Which pressure brings the Fermi velocity of MgAu (CsCl type) to 13.23 ×10⁵ m/s, give or take 0.01 ×10⁵ m/s? The answer comes from PBEsol calculations in Quantum ESPRESSO 7.5. At present, the runs are limited to 0, 4, 8 and 12 GPa.

First, at 0 GPa: 13.04 ×10⁵ m/s. A first run at the edge of the range gave a value that was too low. Because settings remain on one side only, 8 GPa is tried next. It gives 13.17 ×10⁵ m/s. A straight line through the last two runs reaches the target at about 11.7 GPa. The nearest available setting is 12 GPa, which gives 13.23 ×10⁵ m/s. With the target of 13.23 ×10⁵ m/s met within the tolerance, the search ends.

Below is a record of each run described so far, listed in the order in which it was carried out.

| pressure (GPa) | mean Fermi velocity (×10⁵ m/s) |
|---|---|
| 0 | 13.04 |
| 8 | 13.17 |
| 12 | 13.23 |